## Search over biaxial strain in the (100) plane for a chosen volume per atom of LaTa2AlO8 (C2)

At which biaxial strain in the (100) plane does the volume per atom of LaTa2AlO8 (C2) reach 13.32 Å³, within 0.03 Å³? I answer this with MACE-MPA-0 calculations in MACE. In this workflow I am limited to the settings -1, 0, +1 and +2 %.

The run at 0 % comes first and gives 13.55 Å³. So far the result has been too high. Stretching a crystal usually gives it more volume, which is why I chose −1 % for the next run. The result was 13.33 Å³. The value is within the tolerance, which completes the search in two runs.